Which of 12 crystals of space group Pm has a minimum direct gap of 1.28 eV, within 0.09 eV? To answer this, the minimum direct gap is computed with PBEsol, using GPAW, for one candidate at a time. Structural relaxation was done separately, with PBE, before the properties were calculated. Before the search, the mean atomic mass of all candidates is known. The values are given below.

```
candidate    mean atomic mass (u)
ZnCdSn2O4                      60
ZrSi2Ge3N8                     34
La2LuScO6                      59
Ta3NbO10                       57
Sb2As2Te5Se                   111
HfSi3GeSnN8                    40
ScAl2InN4                      34
CsLaAl2As2                     79
Zn2Pb4Te5Se                   140
RbLaAl2As2                     71
HfGe2N4                        54
KLaAl2As2                      64
```

Among crystals of space group Pm, a higher mean atomic mass has mostly gone with a smaller minimum direct gap in earlier results, and the search makes use of this.

For the first candidate, KLaAl2As2, the calculated minimum direct gap is 0.23 eV.

The result lies below the target, so the search turns to ZrSi2Ge3N8, whose mean atomic mass of 34 u is lower. Its calculated value is 2.17 eV.

A linear estimate from the last two results suggests a mean atomic mass of roughly 48 u. The closest remaining candidate is HfGe2N4 (54 u), which yields 1.30 eV.

This crystal meets the target of 1.28 eV within the tolerance, and the search ends after three runs.